We want the mean nearest-neighbour distance of Ge3SnSe2S2 (Pm) to be 2.5010 Å, within 0.0008 Å. The question is which strain along [010] under uniaxial stress gives this. Calculations with rev-vdW-DF2 in VASP answer it. Only the following settings can be computed: -2.4, -1.2, 0, +1.2 and +2.4 %.

At 0 %, the first calculation gives 2.5085 Å. We have a value that is too high. It is known that stretching a crystal usually moves its atoms apart. This points to −2.4 % as the next setting. That run gives 2.5009 Å. This is within the tolerance, so the search ends. If we interpolate between the runs, the value 2.5010 Å lies at about −2.37 %.